# Finding the biaxial strain in the (001) plane that gives Si2GeC (Pmn2_1) a chosen mean nearest-neighbour distance

For Si2GeC (Pmn2_1), the question is which biaxial strain in the (001) plane gives a mean nearest-neighbour distance of 2.0268 Å within 0.0005 Å. It is answered with PBEsol calculations, run in GPAW. Only the settings -0.75, 0, +0.75 and +1.5 % are available for runs.

The first run, at 0 %, gives 2.0201 Å. It is known that stretching a crystal usually moves its atoms apart. As the value obtained so far is too low, the search moves to +0.75 %, and the result there is 2.0235 Å.

Following a straight line through the last two runs, the target lies near +1.48 %. The next run uses +1.5 %, the nearest setting, and gives 2.0267 Å. The target, 2.0268 Å, is reached within the tolerance, so the search ends.